## Determination of the pressure that sets the lattice parameter a of H2C6S2I2O (P-1)

This search looks for the pressure that gives H2C6S2I2O (P-1) a lattice parameter a of 6.590 Å, allowing 0.020 Å. All runs are done in the unnamed code with r2SCAN+D3(BJ). The settings at which a run can be performed are 0, 1.5, 3 and 4.5 GPa, and no intermediate values are available.

At 0 GPa, the first calculation yields 6.902 Å. With the result too high, the search turns to the side indicated by physics: pressure usually shortens the lattice parameters. Accordingly, 3 GPa is run next and returns 6.593 Å. The value is within the tolerance. The search ends.